In this exercise, the band gap of 14 crystals that contain selenium is calculated one candidate at a time, using PBEsol in VASP, until one comes within 0.080 eV of 1.993 eV. For every candidate, the mean atomic mass is already known and is given in the following table.

\begin{tabular}{lrr}
\hline
candidate & structure & mean atomic mass (u) \\
\hline
Zn2CdTe2Se & P3m1 & 96.22 \\
VCu3Se4 & P-43m & 69.68 \\
Cd3HgTe3Se & R3m & 124.95 \\
Mg3CdSe2S2 & Pm & 50.92 \\
Mg3Zn6Cd3Se4S8 & Cm & 57.28 \\
PtSn3SeS7 & R3m & 71.22 \\
Ge4Te3Se & Pm & 94.04 \\
Co3Sn2SeO & R3m & 72.74 \\
MgZn2TeSe2 & Cmc2\_1 & 73.43 \\
Au2SnSe3 & Imm2 & 124.93 \\
Be4CdSe3S2 & I-4m2 & 44.95 \\
Hg4Te3Se & Pmm2 & 158.02 \\
MgPb3Se2S2 & Cm & 108.50 \\
Cu2P2Se7 & C2/m & 67.44 \\
\hline
\end{tabular}

For crystals that contain selenium, previous calculations suggest that as the mean atomic mass rises, the band gap tends to fall. We choose the next candidate on that basis.

1. For Mg3Zn6Cd3Se4S8, the first candidate, the calculated band gap is 1.380 eV.
2. Too low. A lower mean atomic mass should help, so Be4CdSe3S2 is next, with a mean atomic mass of 44.95 u. It gives 1.967 eV.

This crystal meets the requirement, so no further candidates need to be checked.